The aim was to find, among 13 crystals that contain titanium, a crystal with a minimum direct gap of 2.09 eV within 0.09 eV. Calculations used PBE in GPAW, one candidate after another. We list below the formation energy of each candidate. The values come from earlier calculations.

```
candidate,structure,formation energy (eV/atom)
ZrTiPb2O6,Fm-3m,-2.350
TiGe3O8,Immm,-1.926
SrTiAl2O6,I-42m,-2.746
HfTiGe2O8,I-4m2,-2.317
HfTi2Pb3O9,Pmm2,-2.351
TiSn3O8,C222,-1.933
Ba4TiSn3O12,Im-3m,-2.391
Zr2HfTiS8,I-42m,-1.282
Ca2ZrTiO6,Pmm2,-3.134
ZrHf2TiO8,Cmm2,-3.303
HfTiSi2N4O2,P1,-1.669
Ba3HfTi2O9,Pmm2,-3.140
TiC,zinc blende,-0.209
```

Among crystals that contain titanium, a higher formation energy mostly goes with a smaller minimum direct gap, according to earlier results. This trend guided the search. The first candidate is TiGe3O8. Its minimum direct gap is 1.61 eV. The result falls short of the target. Ba4TiSn3O12, with its lower formation energy of −2.391 eV/atom, gives 2.05 eV. This is the crystal that was sought.